The task is to identify which of 11 crystals that contain selenium has a band gap of 0.66 eV, within 0.10 eV. The band gap is calculated with PBEsol in VASP 6.6.1, one candidate at a time.

For each candidate, the mean nearest-neighbour distance is available from earlier calculations. The values are as follows.

```
candidate   structure  mean nearest-neighbour distance (Å)
SiSe2          P6_222                               2.3052
Ni6SbSe2         I4mm                               2.3897
Cd2HgSe3         P3m1                               2.6428
Li2H2SeO5        P2_1                               1.5146
TlAgSe2          P3m1                               2.6045
AlCuSeS          Pmm2                               2.3003
ZnIn2Se4         Ama2                               2.5186
Cd6Te4SeS          Cm                               2.6768
ZrHf2TiSe8      I-42m                               2.5521
SnSeS              Cc                               2.4604
Pb2TeSeO6          Pm                               1.9441
```

In earlier results for crystals that contain selenium, the crystals with a larger mean nearest-neighbour distance mostly have a smaller band gap. The search makes use of this.

The search begins with SnSeS, which gives 1.28 eV. Since the result is too high, the search moves to a larger mean nearest-neighbour distance. The candidate Cd2HgSe3, whose mean nearest-neighbour distance is 2.6428 Å, gives 0.00 eV. According to a linear estimate based on the last two results, the target corresponds to a mean nearest-neighbour distance of about 2.5488 Å. ZrHf2TiSe8, at 2.5521 Å, is the closest candidate remaining and gives 0.24 eV. Since the result is too low, the search moves to a smaller mean nearest-neighbour distance. The candidate ZnIn2Se4, whose mean nearest-neighbour distance is 2.5186 Å, gives 0.70 eV. The search among the crystals is therefore complete, with this crystal meeting the target of 0.66 eV.